Among 9 crystals that contain aluminium, a crystal with a minimum direct gap of 1.491 eV, within 0.080 eV, was sought. Candidates were calculated one after another with PBEsol in VASP 6.6.1. Earlier calculations had provided the volume per atom for every candidate. These values are given in the following table.

| candidate | structure | volume per atom (Å³) |
|---|---|---|
| AlAgS2 | P-4m2 | 20.66 |
| Al2GaB3N6 | P31m | 8.32 |
| AlHSe2 | Pnma | 19.29 |
| AlB2P3 | I-4m2 | 14.21 |
| Al3In2As5 | I-4m2 | 24.88 |
| YAl5N6 | P3m1 | 11.52 |
| Al3Sb2P | Imm2 | 26.01 |
| Al4Sb3P | Pmm2 | 26.82 |
| YAl4InN6 | Cm | 12.28 |

In selecting candidates, I relied on the trend found earlier for crystals that contain aluminium: those with a larger volume per atom mostly showed a smaller minimum direct gap.

Starting with Al4Sb3P, the minimum direct gap was found to be 0.577 eV. As the result lay below the target, AlHSe2 was taken next for its smaller volume per atom of 19.29 Å³, and it gave 2.045 eV. Based on a linear estimate from the last two results, the target corresponded to a volume per atom of about 22.13 Å³. Next came AlAgS2, the nearest remaining candidate (20.66 Å³), which gave 1.447 eV. This was the crystal that had been sought, and the search ended there.